# Matching a wanted band gap among crystals that contain caesium

The search covers 11 crystals that contain caesium. The goal is a band gap of 1.2 eV, within 0.1 eV. One by one, candidates get a WC calculation in GPAW. The atom positions and cell shapes come from an earlier relaxation with PBE.

Here are the candidates with their mean atomic mass, which is already known.

```
candidate,mean atomic mass (u)
CsLiBr2 (P4/mmm),74.9
CsLiNb2O6 (R3),42.2
CsLiTa2O6 (Amm2),59.8
CsCu3S2 (P-3m1),64.6
CsInCl2 (Cmcm),79.7
Cs3GaP2 (C2/c),88.4
CsKSnCl6 (F-43m),55.9
CsKICl (R3m),83.6
Cs3NbO8 (I-42m),51.6
CsRbGeF6 (P3m1),45.0
CsRbH2 (R-3m),55.1
```

The choice follows a trend seen in earlier results for crystals that contain caesium. In these crystals, the band gap mostly falls as the mean atomic mass rises. A higher mean atomic mass usually means a smaller band gap. We start with CsKSnCl6. The result is 2.5 eV. That is too high. So the next crystal should have a higher mean atomic mass. We pick CsLiBr2, with 74.9 u. It gives 2.7 eV. The result for CsLiBr2 moved away from the target, against the rule of thumb. So the mean atomic mass is not all that counts. The search goes on. To bring the value down, we need a higher mean atomic mass. Cs3GaP2 has 88.4 u and gives 1.1 eV. So the search has found its crystal. It took three runs.